Among 10 crystals of space group R-3m that contain zirconium, a crystal with an elastic constant C33 of 59 GPa, within 10 GPa, was sought. Candidates were calculated one after another with PET-OMat-S in UPET 0.3.1.

Earlier calculations had already given the formation energy of every candidate. These values were as follows.

| candidate | formation energy (eV/atom) |
|---|---|
| ZrAlC2 | −0.07 |
| ZrVN2 | −1.35 |
| Zr2Hf2C3N | −1.22 |
| Zr2Nb2MoC5 | −0.56 |
| Zr4VN5 | −1.63 |
| Li5Zr2 | 0.36 |
| Zr2Rh3Mo | −0.52 |
| Zr3Mo2N5 | −1.17 |
| ZrSn3S8 | −0.63 |
| Zr3Hf2C5 | −0.95 |

For crystals of space group R-3m that contain zirconium, earlier results showed that the elastic constant C33 was mostly lower where the formation energy was higher. The search made use of this.

The search started with Zr2Nb2MoC5, for which the result was 438 GPa. The value lay above the target. Li5Zr2, with a higher formation energy of 0.36 eV/atom, was calculated next and gave 59 GPa. With this result, the crystal that had been sought was found after two runs.